Adjusting biaxial strain in the (0001) plane to reach a target minimum direct gap for SiC (wurtzite)

At which biaxial strain in the (0001) plane does the minimum direct gap of SiC (wurtzite) reach 5.698 eV, within 0.020 eV? I answer this with PBE0@PBE calculations in GPAW 26.7.0. I took the structures from an earlier relaxation with r2SCAN. The available settings are -1.5, -0.75, 0, +0.75 and +1.5 %. I cannot run the calculation at any other value.

Starting at +1.5 %, I get 5.521 eV. Because the first run, at the end of the range, gave a value that was too low, I could only move in one direction. I chose 0 % and obtained 5.739 eV. The target lies between the results at 0 % and +1.5 %, so I run at +0.75 %, which lies between them. It gives 5.631 eV. Between the neighbouring settings 0 % and +0.75 % the result passes 5.698 eV, but it lands within the tolerance at neither. The nearest result is 5.739 eV, at 0 %. A straight-line estimate places the target at about +0.28 %.